A crystal with the chosen density among crystals of space group Cmce

I am looking for a crystal among 11 crystals of space group Cmce whose density is 1.8 g/cm³, within 0.3 g/cm³. Each candidate is calculated in turn with PBE in VASP. The mean atomic mass of each candidate is already known and is listed below.

| candidate | mean atomic mass (u) |
|---|---|
| Mg | 24.30 |
| Ag | 107.87 |
| W | 183.84 |
| Ni | 58.69 |
| O | 16.00 |
| Te | 127.60 |
| Cd | 112.41 |
| In | 114.82 |
| Mo | 95.95 |
| Sn | 118.71 |
| K | 39.10 |

For crystals of space group Cmce, those whose mean atomic mass is higher have mostly had a density that is higher as well, according to earlier results. That guides which candidate comes next. I start with Mo, which gives 8.7 g/cm³. That is too high, so the next candidate should have a lower mean atomic mass: Mg, with 24.30 u. It gives 1.7 g/cm³. With this, the crystal that meets the target of 1.8 g/cm³ is found, and the search ends.